How to set the strain along [010] under uniaxial stress so that WMo2S6 (Cm) reaches a chosen transverse strain

We want the strain along [010] under uniaxial stress at which WMo2S6 (Cm) has a transverse strain of 0.229 %, give or take 0.030 %. The runs below use PBE+D3(BJ) in VASP. The choice is limited to -1.5, -0.75, +0.75 and +1.5 %, so any answer has to be one of those.

A first calculation at +1.5 % comes out at -0.328 %. At this point the result is too low. The physics helps here: a crystal that is stretched in one direction usually shrinks across it. So +0.75 % is the sensible next step, and it returns -0.162 %. Drawing a straight line through the last two points puts the target near -1.02 %. The closest setting I can use is -0.75 %, and it gives 0.161 %. Moving on in the same direction, to -1.5 %, gives 0.318 %. Neither -1.5 % nor -0.75 % is within the tolerance, although the target of 0.229 % sits between their results and no setting lies between them. The closest result belongs to -0.75 %: 0.161 %. A linear estimate places the target at about -1.07 %.